For W3O8 (Cmmm), we are looking for the biaxial strain in the (001) plane that gives a mean nearest-neighbour distance of 1.9100 Å within 0.0010 Å. Each run is an AM05 calculation in SIESTA. We can carry out the calculations at -1.5, -0.75, 0, +0.75 and +1.5 %, and at no other settings.

We started at −0.75 % and got 1.9038 Å. So far the result is too low. Since stretching a crystal usually moves its atoms apart, we moved to +0.75 % next, and that gave 1.9153 Å. Drawing a straight line through the last two results puts the target near +0.06 %. We ran the closest available setting, 0 %, and got 1.9107 Å. This meets the target of 1.9100 Å within the tolerance, and the search is finished.